Calculations with PBEsol in Quantum ESPRESSO determine which pressure brings the volume per atom of MgZn (CsCl type) to 15.4 Å³, within 0.1 Å³. The settings at which a run can be performed are 0, 2.5, 5 and 7.5 GPa, and no intermediate values are available.

The first run, at 2.5 GPa, gives 16.5 Å³. With the result too high, the search turns to the side indicated by physics: pressure lowers the volume per atom. Accordingly, 5 GPa is run next and returns 15.9 Å³. Fitting a straight line to the last two results puts the target near 7.1 GPa. The run is made at 7.5 GPa, the nearest available setting, and gives 15.5 Å³. This meets the target of 15.4 Å³ within the tolerance, and the search is complete after three runs.